To find a crystal among 11 crystals of the Cu3Au type with a bulk modulus of 94.0 GPa (within 6.0 GPa), candidates were calculated one after another at the MACE-MPA-0 level using MACE.

The following table collects the mean nearest-neighbour distances of the candidates, which are known from earlier calculations.

| candidate | mean nearest-neighbour distance (Å) |
|---|---|
| ScGa3 | 2.918 |
| NbCd3 | 3.023 |
| TiPt3 | 2.788 |
| ZnPt3 | 2.777 |
| NaBi3 | 3.509 |
| YAl3 | 3.017 |
| CeZr3 | 3.258 |
| AlPt3 | 2.774 |
| CoCu3 | 2.549 |
| Al3Cu | 2.767 |
| AlNi3 | 2.518 |

In earlier results for crystals of the Cu3Au type, crystals with a larger mean nearest-neighbour distance mostly had a lower bulk modulus, which guides the selection here. A first calculation for CoCu3 gives 141.1 GPa. The value lies above the target, and the next candidate, Al3Cu, has a larger mean nearest-neighbour distance of 2.767 Å. It yields 90.9 GPa. This crystal is therefore the one that was looked for, and the search ends after two runs.